The question here is at which pressure the shear modulus of KYS2 (R-3m) reaches 38.6 GPa, to within 0.4 GPa. We answer it with PBEsol calculations in Quantum ESPRESSO. The available settings are 0, 2, 4 and 6 GPa. Any answer therefore has to be one of these values.

To start, we try 0 GPa, which gives 30.3 GPa.

With the starting setting at one extreme and its result too low, the remaining options all lay in one direction. Following that direction, 4 GPa was run next and gave 36.1 GPa.

A linear estimate from the last two runs puts the target at roughly 5.7 GPa. The nearest setting available is 6 GPa, and the run there yields 38.5 GPa.

This result meets the target within the tolerance, so we stopped the search at this point.